# HfO2 (P4_2/nmc): adjusting pressure to obtain a required static permittivity

The static permittivity of HfO2 (P4_2/nmc) is to be brought to 35.37, within 1.00, by adjusting the pressure. All runs use LDA in the unnamed code. Only the settings 0, 2, 4 and 8 GPa are accessible to the calculations.

At 4 GPa, the initial calculation yields 42.53. The value exceeds the target, and one run alone does not indicate the direction of change. A second run at 0 GPa yields 56.31. From the last two runs, a linear estimate puts the target at approximately 6.1 GPa. The nearest setting that can be used is 8 GPa, which gives 35.40. With this result inside the tolerance, the search stops.